The aim is to find the biaxial strain in the (001) plane at which the mean nearest-neighbour distance of HfGeO4 (Cmmm) equals 1.9608 Å, within a tolerance of 0.0020 Å. The calculations use rMS-RPBEl in VASP 6.6.1. The set of settings at which calculations were possible is limited to 0, +1, +2 and +3 %.

Calculated at 0 %, the value is 1.9503 Å. The search has so far produced a value that is too low. As stretching a crystal usually moves its atoms apart, the next run is made at +1 %, which returns 1.9617 Å.

This value meets the target of 1.9608 Å within the tolerance, so no further runs are required. Interpolating between the calculated points, a value of exactly 1.9608 Å would correspond to roughly +0.92 %.